# Screening crystals of the CsCl type for a target mean nearest-neighbour distance

The task was to identify which of 10 crystals of the CsCl type has a mean nearest-neighbour distance of 2.310 Å within 0.020 Å. The mean nearest-neighbour distance was computed successively for individual candidates with SevenNet-0 in SevenNet 0.13.0.

For all candidates, the mean atomic mass is known in advance, as listed below.

```
candidate  mean atomic mass (u)
ZnO                       40.69
MgO                       20.15
InPd                     110.62
LiAg                      57.41
TiFe                      51.86
NiSi                      43.39
AgW                      145.86
YHg                      144.75
PdGe                      89.53
LiAu                     101.95
```

Among crystals of the CsCl type, a higher mean atomic mass has mostly been found together with a larger mean nearest-neighbour distance in earlier results, and the selection of candidates was guided accordingly.

The search started with PdGe, whose mean nearest-neighbour distance comes out as 2.750 Å. The value lies above the target. The next candidate, MgO, has a lower mean atomic mass of 20.15 u and gives 2.301 Å. The result lies within the tolerance, and this crystal is therefore the one sought.